**Step by step: reaching a chosen density in FeCo2Pt (Cm) by changing the strain along [001] under uniaxial stress**

Using SevenNet-l3i5 in SevenNet, we calculate the density of FeCo2Pt (Cm) at several settings of the strain along [001] under uniaxial stress, looking for the one that gives 12.355 g/cm³ within 0.010 g/cm³. Runs are available at -1.5, -0.75, 0, +0.75 and +1.5 % and at no other settings.

We start at 0 % and get 12.405 g/cm³. Our current value is too high. Because stretching a crystal usually lowers its density, the next run uses +0.75 %, and the result is 12.355 g/cm³. This is within the tolerance of the target, so the search ends here after two runs.